At which pressure does the volume per atom of ScCu2 (I4/mmm) equal 14.6 Å³, within 0.1 Å³? The question is answered by PBEsol calculations in VASP. The admissible settings for a run are limited to 0, 5, 10 and 15 GPa.

Starting at 15 GPa, the calculation gives 13.1 Å³.

At this stage the result was too low. It is known that pressure lowers the volume per atom. Accordingly, the search moved to 5 GPa, where the calculated value was 14.0 Å³.

The straight line through the two most recent points crosses the target at about -1.7 GPa. A run at 0 GPa, the nearest available setting, gives 14.6 Å³.

This satisfies the tolerance. In total the search comprised three runs.